Calculations with LDA in VASP are run on 12 crystals of space group Cmc2_1, one after the other, until one has an effective electron mass of 0.62 mₑ within 0.06 mₑ.

The following table gives the band gap of every candidate. The values come from earlier calculations.

| candidate | band gap (eV) |
|---|---|
| Si2N2O | 5.0 |
| CsHgSbSe2S | 0.9 |
| Si3GeC2 | 1.1 |
| LaSbO4 | 2.4 |
| MgTiSnO5 | 3.0 |
| MgZrTiO5 | 3.3 |
| K2Se3 | 0.7 |
| CsHgSbS3 | 1.2 |
| Ba2InSbSe5 | 0.6 |
| Li2SiO3 | 5.4 |
| MgZn2O3 | 1.7 |
| LuTaO4 | 3.4 |

Earlier data on crystals of space group Cmc2_1 show a trend. A larger band gap mostly comes with a larger effective electron mass.

LuTaO4 is calculated first. The effective electron mass is 1.66 mₑ. The result exceeds the target. We move to K2Se3, with a smaller band gap of 0.7 eV, and get 0.59 mₑ. This crystal matches the target. No further candidates are needed.